For KBrO3 (R3m), the question is which biaxial strain in the (0001) plane gives a band gap of 3.784 eV within 0.008 eV. It is answered with LDA calculations, run in ABINIT. The crystal structures had been relaxed with r2SCAN before these calculations. Calculations can be run only at the settings 0, +1.2, +2.4 and +3.6 %, so the answer has to be taken from among these values.

The first run, at +2.4 %, gives 3.726 eV.

This is too low. With only one run, the direction is not yet known, so a second run is made at 0 %. It gives 3.614 eV.

Drawing a straight line through the two latest points puts the target at roughly +3.6 %. At +3.6 %, the nearest available setting, the result is 3.780 eV.

The result lies within the tolerance, and the search stops here.